At which share of Al replaced by Ga does the mean nearest-neighbour distance of AlAgO2 (R-3m) reach 1.9596 Å, within 0.0030 Å? Answered by r2SCAN+D3(BJ) calculations in the unnamed plane-wave code. Only 0, 33.3, 66.7 and 100 % are available as settings.

Beginning at 33.3 %: 1.9660 Å. The value is above target. One run does not show which way to go, so 100 % is tried next, giving 2.0137 Å. The last step moved away from the target, so 0 %, on the other side, is tried. It gives 1.9585 Å. That meets the target of 1.9596 Å within tolerance after three runs. Search complete.

Each run made so far appears below, in the order it was made.

| share replaced (%) | mean nearest-neighbour distance (Å) |
|---|---|
| 33.3 | 1.9660 |
| 100 | 2.0137 |
| 0 | 1.9585 |